A search among crystals of space group Pnma for a target density

Calculations with PBE in CP2K 2026.2 are used to find, among 11 crystals of space group Pnma, a crystal with a density of 3.212 g/cm³, within 0.300 g/cm³. The candidates are treated one at a time. Values of the mean atomic mass, available beforehand for every candidate, are collected in the table below.

| candidate | mean atomic mass (u) |
|---|---|
| ZrAs2 | 80.36 |
| PtGe | 133.86 |
| CoWP | 91.25 |
| TiNiGe | 59.73 |
| PtSi | 111.58 |
| PtWSi | 135.67 |
| PbF2 | 81.73 |
| Sb2Se3 | 96.09 |
| TiSe | 63.42 |
| PbZrO3 | 69.28 |
| SrH2 | 29.88 |

Among crystals of space group Pnma, a higher mean atomic mass has generally been found to accompany a higher density in earlier results. The selection of candidates is guided accordingly.

1. For Sb2Se3, the first crystal considered, the density comes out as 5.283 g/cm³.
2. This value is too high, so a crystal with a lower mean atomic mass is considered next: ZrAs2, whose mean atomic mass is 80.36 u. It gives 6.874 g/cm³.
3. With ZrAs2, the result diverged from the target in spite of the rule of thumb, which suggests that more than the mean atomic mass is involved. Since the result exceeds the target, the next candidate is chosen with a lower mean atomic mass. This is TiNiGe, with a mean atomic mass of 59.73 u, and its calculation yields 7.013 g/cm³.
4. The value obtained for TiNiGe moved in the wrong direction, indicating that the mean atomic mass is not all that governs the result. Since the result exceeds the target, the next candidate is chosen with a lower mean atomic mass. This is SrH2, with a mean atomic mass of 29.88 u, and its calculation yields 3.277 g/cm³.

With this result, the crystal sought has been found, the target of 3.212 g/cm³ having been met after four runs.